Selection of a crystal by density from crystals of space group I-4

Among 13 crystals of space group I-4, we search for one with a density of 5.61 g/cm³, within 0.10 g/cm³. Candidates are calculated one at a time with PBE in the unnamed code. The table lists the known mean atomic mass of every candidate.

| candidate | mean atomic mass (u) |
|---|---|
| Ag2HgSiSe4 | 95 |
| BeCu2GeSe4 | 66 |
| Ga6H | 60 |
| Ge4N3 | 48 |
| CdAg2SiTe4 | 108 |
| Cu2ZnSnSe4 | 78 |
| CdGa2Se4 | 81 |
| P4C | 27 |
| Cu2ZnSnS4 | 55 |
| ZnRu2Te4 | 111 |
| ZnCu2GeS4 | 49 |
| MgIn2O4 | 45 |
| MgAlPS4 | 30 |

For crystals of space group I-4, earlier results show mean atomic masses and densities rising together in most cases, and the choice of candidates follows this.

1. We start with ZnCu2GeS4, which gives 4.27 g/cm³.
2. This is too low, so a crystal with a higher mean atomic mass is next: CdGa2Se4, at 81 u. It gives 4.99 g/cm³.
3. A linear estimate from the last two results gives a mean atomic mass of about 109 u. The closest remaining candidate, CdAg2SiTe4 at 108 u, yields 5.55 g/cm³.

This is within tolerance of the target, 5.61 g/cm³, so this crystal is the one sought. The search took three runs.